Here we have 9 crystals that contain lithium. We want one whose Debye temperature is 587.23 K, give or take 10.00 K. The runs use PET-OMat-S in UPET, one candidate at a time. We already have the mean nearest-neighbour distance for all candidates from earlier calculations. They are listed below.

| candidate | mean nearest-neighbour distance (Å) |
|---|---|
| NaLiS2 (C2/m) | 2.40 |
| LiYGe (P6_3mc) | 2.72 |
| Li4Cr3NiO8 (R-3m) | 2.05 |
| Li2TaNbO6 (R-3) | 2.00 |
| LiSbSe2 (Cmme) | 2.82 |
| Li2AlGaGe2 (Ima2) | 2.60 |
| Li18Si3Ge5 (P3m1) | 2.57 |
| LiGaTe2 (R3m) | 2.63 |
| Li4WO4 (I4/m) | 1.93 |

We choose the next candidate with a rule from earlier results. For crystals that contain lithium, the Debye temperature is mostly lower when the mean nearest-neighbour distance is larger.

1. The search begins with Li2TaNbO6, which gives 602.53 K.
2. The value is above the target. Next comes Li4Cr3NiO8, whose mean nearest-neighbour distance is larger at 2.05 Å. The result is 587.26 K.

It is within the tolerance, so the search ends with this crystal.